Search over biaxial strain in the (0001) plane for a target volume per atom in HfSn2 (P6_222)

This section describes a search for the biaxial strain in the (0001) plane that brings the volume per atom of HfSn2 (P6_222) to 23.11 Å³, within a tolerance of 0.07 Å³. All runs used r2SCAN in VASP. Runs could be performed only at -1.2, 0, +1.2 and +2.4 %.

At 0 %, the first calculation yields 22.25 Å³.
Our value is too low. We know that stretching a crystal usually gives it more volume, so the next setting to try is +1.2 %, and it yields 22.69 Å³.
The linear estimate based on the last two runs is about +2.3 %. At +2.4 %, the nearest setting available, the result is 23.15 Å³.
This is within the tolerance, so the search is complete.